At which biaxial strain in the (001) plane does the minimum direct gap of MgAl2O4 (spinel) come to 8.189 eV, within 0.020 eV? This is determined from PBE0@PBE calculations carried out in GPAW. The calculations were performed on structures relaxed beforehand with PBEsol. Only the settings -4.5, -3, -1.5 and 0 % are accessible to the calculations.

The first run, at 0 %, gives 7.808 eV.

The search began at an extreme of the available settings. The value obtained there was too low, which leaves only settings on one side. Of these, -1.5 % is taken next and gives 7.929 eV.

Linear estimation from the last two results places the target near -4.7 %. The closest setting available is -4.5 %, where the value is 8.178 eV.

This value meets the target of 8.189 eV within the tolerance, and no further run is needed.